Here, 14 crystals that contain zirconium are candidates. One of them should have a formation energy of -0.653 eV/atom, within 0.100 eV/atom. The candidates are calculated one by one with PBE, using CP2K. The mean atomic mass is already known for each candidate. It is listed below.

| candidate | mean atomic mass (u) |
|---|---|
| ZrTiS4 (Pmmn) | 45 |
| Zr2Ge2PI (P4mm) | 81 |
| Zr3HfO8 (C2/c) | 48 |
| ZrTa4WC6 (P3m1) | 89 |
| ZrHfTi2O8 (P-1) | 41 |
| ZrO2 (P4_2/mnm) | 41 |
| ZrHf3N4 (Imm2) | 85 |
| Sr2Zr2Sb3Cl3 (Amm2) | 83 |
| ZrTi2N3 (P2/m) | 38 |
| ZrCu2WO6 (R-3) | 50 |
| ZrHfTi2Re8 (P3m1) | 155 |
| Mg2ZrTiS6 (R3) | 38 |
| ZrTa2C3 (P-3m1) | 82 |
| Sr2Zr2As3Cl3 (Amm2) | 69 |

The choice is guided by earlier results for crystals that contain zirconium. In these, a higher mean atomic mass mostly went with a higher formation energy.

The search begins with Sr2Zr2As3Cl3. It gives -1.369 eV/atom.

The result is too low. A higher mean atomic mass is therefore sought. ZrTa4WC6 is chosen (89 u), and it gives -0.613 eV/atom.

The target of -0.653 eV/atom is met by this crystal. The search stops here.